The question is which of 16 sheets that contain tin has a work function of 5.16 eV, within 0.03 eV. I calculated the work function for one candidate at a time, with PBE+D3(BJ) in VASP.

I looked up the mean nearest-neighbour distance for each candidate in earlier calculations. The table below lists them.

| candidate | form | mean nearest-neighbour distance (Å) |
|---|---|---|
| ZrTiSn2Se8 | single layer | 2.646 |
| Ta2SnSe6 | 2 layers | 2.637 |
| TaVSnS6 | single layer | 2.439 |
| NbSnTe2Se2 | 2 layers | 2.671 |
| VSnSeS3 | single layer | 2.426 |
| HfSnSe2S2 | 4 layers | 2.600 |
| TiSnSe4 | 2 layers | 2.592 |
| TaSnSe4 | 3 layers | 2.614 |
| NbSnS4 | 2 layers | 2.472 |
| NbSn3S8 | single layer | 2.529 |
| TaSnTe4 | single layer | 2.822 |
| TaSnSe2S2 | 2 layers | 2.551 |
| ZrSnSe3S | single layer | 2.621 |
| VSnS4 | single layer | 2.414 |
| Ti3SnS8 | single layer | 2.446 |
| VSnSe3S | single layer | 2.471 |

The choice was guided by earlier results for sheets that contain tin. In those, a larger mean nearest-neighbour distance mostly came with a smaller work function.

I started with VSnSeS3, which gives 5.59 eV. The value is too high. Next came HfSnSe2S2, with a larger mean nearest-neighbour distance of 2.600 Å. That gives 5.92 eV. With HfSnSe2S2, the rule of thumb failed. Other factors besides mean nearest-neighbour distance matter here. As the value is above the target, TaSnTe4 is chosen next for its larger mean nearest-neighbour distance of 2.822 Å. It yields 4.97 eV. The value is too low. Next came ZrTiSn2Se8, with a smaller mean nearest-neighbour distance of 2.646 Å. That gives 5.66 eV. That is too high. So the next candidate has a larger mean nearest-neighbour distance: NbSnTe2Se2, at 2.671 Å. It gives 5.14 eV. So this is the crystal that meets 5.16 eV.